What biaxial strain in the (001) plane puts the density of NiCu3Pt2 (Cm) at 14.30 g/cm³? Within 0.03 g/cm³ is good enough. We try settings one by one with PBEsol in VASP 6.6.1. The choices are -3, -2, -1 and 0 %. Those are the only settings we can run.

We start at 0 %. That gives 14.14 g/cm³. Right now we are too low. Here is the physics: stretching a crystal usually lowers its density. That points to -1 %. The result is 14.32 g/cm³. That is within the tolerance. We stop here. For exactly 14.30 g/cm³, interpolation between the runs gives about -0.89 %.